Calculations with PET-MAD-S 1.6 in UPET serve to find the strain along [001] under uniaxial stress that brings the density of TaC (rock salt) to 14.541 g/cm³, to within 0.040 g/cm³. Calculations are available only at -1.5, 0, +1.5 and +3 %, so the answer must be chosen from these settings.

In the first run, at +3 %, the value obtained is 14.111 g/cm³.

Because stretching a crystal usually lowers its density, a value that is too low calls for a move to +1.5 %. That setting gives 14.272 g/cm³.

A linear estimate from the last two results puts the target at about -1.0 %, so the run is made at -1.5 %, the closest setting available, and gives 14.613 g/cm³.

The target lies between the results at -1.5 % and +1.5 %, so the next run is at 0 %, between them. It gives 14.437 g/cm³.

With 14.541 g/cm³ lying between the results for the adjacent settings -1.5 % and 0 %, and neither result within the tolerance, no setting qualifies. The result for -1.5 %, 14.613 g/cm³, is the closest. Linear interpolation suggests about -0.9 % as the setting that would reach the target.